Control of the strain along a shortest lattice vector under uniaxial stress to set the minimum direct gap of Bi2Te3 (single layer)

We determine the strain along a shortest lattice vector under uniaxial stress at which the minimum direct gap of Bi2Te3 (single layer) reaches 1.047 eV within 0.010 eV, using PBEsol calculations in VASP 6.6.1. Calculations are available only at the following settings: 0, +1, +2 and +3 %.

The first run, at +2 %, gives 1.113 eV. The value exceeds the target, and the direction of change is not yet known. A run at 0 % gives 1.238 eV. A linear fit to the two most recent results places the target near +3.1 %. At +3 %, the nearest setting available, the result is 1.046 eV. This meets the target of 1.047 eV within tolerance, and the search stops.